A screen of crystals of three elements for a chosen band gap

The aim was to identify which of 15 crystals of three elements had a band gap of 2.453 eV within 0.200 eV. Candidates were calculated one after the other with r2SCAN0 in the unnamed plane-wave code. Prior to these calculations, the structures were relaxed with r2SCAN.

Each candidate is listed below together with its known mean atomic mass.

| candidate | mean atomic mass (u) |
|---|---|
| InCuSe2 (I-42d) | 84 |
| LiCr3O8 (Pnnm) | 24 |
| MgBi2O6 (P4_2/mnm) | 60 |
| GaInAs2 (P3m1) | 84 |
| LiBiO3 (R-3) | 53 |
| MgZn3O4 (R3m) | 36 |
| Na3V6N11 (P4bm) | 26 |
| Ga3AlAs4 (P3m1) | 67 |
| AlGa3P4 (P3m1) | 45 |
| MgZn4O5 (C2/m) | 37 |
| CaZn3O4 (R3m) | 38 |
| AlGa3Sb4 (P3m1) | 90 |
| SrSiO3 (cubic perovskite) | 33 |
| LiTaO3 (R-3) | 47 |
| Zr3TiS8 (Pmm2) | 48 |

Among crystals of three elements, a higher mean atomic mass had mostly gone with a smaller band gap in earlier results, and this was used to select the next candidate.

The search started with MgZn3O4 and obtained 3.844 eV. As the result was too high, LiBiO3 followed, with a higher mean atomic mass of 53 u. It gave 3.620 eV. This result was too high, so a crystal with a higher mean atomic mass was taken next: Ga3AlAs4, with 67 u, gave 2.397 eV. The search among crystals ended here, as this candidate matched the target within the tolerance.